We seek the thickness of a film with (11-20) faces at which Li2BrCl (P3m1) has an electron affinity of 1.573 eV, to within 0.002 eV. The answer comes from HSE06 calculations run in VASP. All calculations start from structures that had been relaxed with PBEsol. No settings other than 4, 8, 12 and 16 Å can be run.

At 4 Å, the first calculation gives 1.678 eV. The opening run, at an outermost setting, returned a value above the target. All remaining candidates lie on one side of it. The search continues with 8 Å, which gives 1.595 eV. Since the last step fell short, the setting is pushed further to 16 Å. The result is 1.574 eV. The target of 1.573 eV is thus met within the tolerance. The search ends after three runs.